# Selecting one of the crystals of space group I-42m that contain oxygen by its lattice parameter c

This section looks for a lattice parameter c of 7.919 Å among 12 crystals of space group I-42m that contain oxygen, with a tolerance of 0.030 Å. Calculations use LDA in the unnamed code and are done one by one. The candidates and their known mean atomic mass are listed here.

```
candidate  mean atomic mass (u)
SrCaPb2O6                 63.81
Cs3TaO8                   58.97
SrCaSn2O6                 46.11
Rb3TaO8                   47.11
BaEuTi2O6                 48.10
SrZrAl2O6                 32.88
SrEuTi2O6                 43.13
EuTi2PbO6                 55.09
CaEuTi2O6                 38.38
SrAl2SnO6                 35.63
CsRb2TaO8                 51.07
LuScAl2O6                 36.99
```

Earlier data on crystals of space group I-42m that contain oxygen show a trend. A higher mean atomic mass mostly comes with a larger lattice parameter c. The first candidate is LuScAl2O6. Its lattice parameter c comes out at 7.205 Å. To bring the value up, a crystal with a higher mean atomic mass is chosen. This is Cs3TaO8 (58.97 u), which gives 7.927 Å. This crystal matches the target. No further candidates are needed.